### Finding a crystal with a given formation energy among crystals that contain lead

Which of 9 crystals that contain lead has a formation energy of -2.331 eV/atom, within 0.070 eV/atom? To answer this, the formation energy was calculated for one candidate at a time with PBEsol in VASP 6.6.1. For each candidate, the known mean atomic mass is given in the following table.

| candidate | structure | mean atomic mass (u) |
|---|---|---|
| Ti2MnPbO6 | R3 | 45.4 |
| SiGePb2 | R3m | 128.8 |
| ZnCu2PbO4 | P-3m1 | 58.0 |
| Hg2PbTeSe2 | Immm | 149.0 |
| K2SnPbO4 | P-6m2 | 58.5 |
| Ca3Hf3Pb2C2 | P-4m2 | 109.4 |
| PdPb2 | I4/mcm | 173.6 |
| Sr2CrPbO6 | Fm-3m | 53.0 |
| Pb2OF5 | C2/m | 65.7 |

Earlier results for crystals that contain lead show that those with a higher mean atomic mass mostly have a higher formation energy. This trend guided the choice of candidates.

1. To begin, ZnCu2PbO4 is taken, giving a formation energy of -0.716 eV/atom.
2. The value lies above the target. The search therefore moves to Ti2MnPbO6, whose mean atomic mass of 45.4 u is lower, and obtains -2.373 eV/atom.

This matches -2.331 eV/atom within the tolerance, and the search ends with this crystal.